Which of the 12 crystals that contain bismuth reaches a minimum direct gap of 0.895 eV, within 0.080 eV? To answer this, BLYP calculations in Quantum ESPRESSO are run for one candidate at a time. Before these calculations, all structures were relaxed with PBE. The following table gives the mean atomic mass of each candidate, which is already known.

| candidate | mean atomic mass (u) |
|---|---|
| LaBi2ClO4 (P4/mmm) | 82 |
| CaBi2O4 (Cmcm) | 75 |
| CaBi2O4 (Imma) | 75 |
| KHf2BiO6 (Amm2) | 70 |
| ScInBi2O6 (R3) | 67 |
| CaBi2O4 (R3m) | 75 |
| KSrHfBiO6 (F-43m) | 61 |
| Sc2AlBiO6 (R3) | 42 |
| BiVO4 (I4_1/amd) | 54 |
| YBi2ClO4 (P4/mmm) | 76 |
| AgBiSe2 (R-3m) | 119 |
| CaBi2O4 (spinel) | 75 |

Guiding the choice is a trend seen in earlier results for crystals that contain bismuth, where a higher mean atomic mass mostly goes with a smaller minimum direct gap.

For LaBi2ClO4, the first candidate, the minimum direct gap comes out as 1.661 eV.

This is too high, so a crystal with a higher mean atomic mass is next: AgBiSe2, with 119 u. It gives 0.913 eV.

Here the search stops, since this crystal meets the target within the tolerance.